# Tuning the volume per atom of GaPSe4 (I-4) by biaxial strain in the (001) plane

It is to be determined at which biaxial strain in the (001) plane the volume per atom of GaPSe4 (I-4) reaches 27.3 Å³, within 0.1 Å³. This is answered by calculations with PBE in VASP 6.6.1. The available settings are limited to -3.6, -2.4, -1.2 and 0 %, and no runs are possible at other values.

The first run is made at 0 % and gives 27.9 Å³. So far the result is too high. It is known that stretching a crystal usually gives it more volume. The search is therefore moved to −1.2 %, and 27.5 Å³ is obtained. Since the last change brought the value closer but not yet to the target, a run at −2.4 %, beyond the previous setting, is carried out and yields 27.2 Å³. This is within the tolerance around the target of 27.3 Å³, and the search is ended after three runs.